## The in-plane stress of GeSn3Se6S2 (P-3m1) as we varied the biaxial strain in the (0001) plane

What we set out to find was the biaxial strain in the (0001) plane that brought the in-plane stress of GeSn3Se6S2 (P-3m1) to 1.7 GPa within 0.2 GPa, using LDA calculations in CP2K. Only the settings -1.6, -0.8, +0.8 and +1.6 % are admissible for the calculations.

We started at -1.6 % and got -2.1 GPa. At this point the value was too low. We knew that more stretching needs more tensile stress, so we moved to -0.8 %, which gave -1.0 GPa. Going by a straight line through the two latest results, the target sat at roughly +1.16 %. The closest setting on offer was +0.8 %, which came out at 0.8 GPa. Joining the last two results with a straight line pointed to about +1.60 % for the target. The run at +1.6 %, the nearest available setting, gave 1.7 GPa. This was close enough to 1.7 GPa, so no further runs were needed.